Out of 14 films that contain aluminium we seek one whose ionisation energy is 5.9 eV to within 0.1 eV, computing the ionisation energy for one candidate at a time with LAK in VASP. Structural relaxation was not part of these runs. It had been done before, with r2SCAN. The table below summarises the band gap for each candidate, taken from earlier calculations.

```
candidate         crystal structure    film  band gap (eV)
AlIn2Sb3(11-20)                P3m1   9.1 Å           1.12
Al2GaAs2P(11-20)               P3m1   7.9 Å           1.74
Al2Ga3InSb6(010)                 Cm  19.7 Å           0.87
Al2GaSb3(010)                  Imm2   6.5 Å           0.40
AlGa2Sb2As(010)                Imm2   8.6 Å           1.04
AlSb(11-20)                wurtzite   8.7 Å           1.66
AlN(110)                  rock salt  15.7 Å           1.75
Al2PN(11-20)                   P3m1   5.2 Å           2.03
AlAs(10-10)                wurtzite   3.5 Å           2.97
ScAl5N6(010)                   C2/m  13.2 Å           1.38
Al3AsPN(11-20)                 P3m1   7.3 Å           1.91
AlAgO2(010)                  Pna2_1  10.3 Å           1.25
AlIn2As3(010)                  Imm2  18.9 Å           1.44
TaAlO4(110)                  I4_1md   4.6 Å           4.41
```

For films that contain aluminium, earlier results suggest that the band gap and the ionisation energy mostly rise together. Candidates with a larger band gap are therefore expected to have a higher ionisation energy.

AlN(110) is calculated first, and its ionisation energy is 4.7 eV.

Because the last result falls short of the target, AlAs(10-10) is taken next for its larger band gap of 2.97 eV. Its result is 5.9 eV.

This crystal is the one that was looked for, so the search ends here.